This section searches 14 crystals that contain oxygen for a minimum direct gap of 3.15 eV, with a tolerance of 0.10 eV. We compute the minimum direct gap of one candidate after another with r2SCAN in the unnamed code. Previous calculations provide the formation energy of all candidates, and the following table summarizes them.

| candidate | structure | formation energy (eV/atom) |
|---|---|---|
| SrTiO3 | R-3 | -3.33 |
| ZrCdO3 | R3c | -2.71 |
| WSi3O8 | Immm | -2.46 |
| SrMoTeO6 | P312 | -2.01 |
| Ta2O5 | Cmmm | -3.07 |
| Ba2SrSn3O9 | Cmmm | -2.46 |
| BaSrZrTiO6 | Pmm2 | -3.49 |
| HfO2 | rutile | -3.76 |
| Na12CuAgHg2O8 | Amm2 | -1.10 |
| NbTlO4 | P2/c | -2.04 |
| BaSrZr2O6 | Amm2 | -3.57 |
| Zn2AlInO5 | P6_3/mmc | -2.14 |
| Ca2CdO3 | P-3m1 | -2.58 |
| K2TaNbO6 | P4/mmm | -2.85 |

The choice of the next candidate follows a trend seen in earlier results for crystals that contain oxygen: a higher formation energy mostly comes with a smaller minimum direct gap.

1. The search starts with WSi3O8. Its minimum direct gap is 0.28 eV.
2. The value lies below the target. We therefore choose HfO2, with a lower formation energy of -3.76 eV/atom, and obtain 4.53 eV.
3. Drawing a straight line through the two latest results, we expect the target at a formation energy of roughly -3.34 eV/atom. SrTiO3, with -3.33 eV/atom, lies nearest among the rest. It yields 4.14 eV.
4. The value lies above the target. We therefore choose ZrCdO3, with a higher formation energy of -2.71 eV/atom, and obtain 3.21 eV.

This crystal matches the target 3.15 eV and ends the search after four runs.